The question was at which biaxial strain in the (0001) plane the volume per atom of RbYb2TlSe2S2 (R3m) reached 25.3 Å³, within 0.1 Å³. We answered it with PBEsol calculations in the unnamed code. Runs were possible only at -3.6, -2.4, -1.2 and 0 %.

First we tried -1.2 %. That gave 25.9 Å³.

We had a value that was too high. The physics was clear: stretching a crystal usually gives it more volume. So -3.6 % came next. Its result was 25.3 Å³. The run at -3.6 % gave 25.3 Å³ and met the target. We stopped after two runs.